# Finding the pressure that gives HfTiS4 (P-4m2) a chosen lattice parameter c

The aim is to find the pressure at which HfTiS4 (P-4m2) has a lattice parameter c of 6.099 Å, within 0.020 Å. Method: PBE in Quantum ESPRESSO 7.5. Calculations can be done at 0, 4, 8, 12 and 16 GPa and at no other setting.

A run at 0 GPa yields 6.300 Å. So far the result is too high. Because pressure usually shortens the lattice parameters, the search moves to 4 GPa, which gives 6.187 Å.

A linear estimate from the last two runs puts the target near 7.1 GPa. The closest setting, 8 GPa, gives 6.101 Å. This meets the target of 6.099 Å within the tolerance, and the search ends after three runs.

The table gives every run from this text in the order it was made.

```
pressure (GPa)  c (Å)
0               6.300
4               6.187
8               6.101
```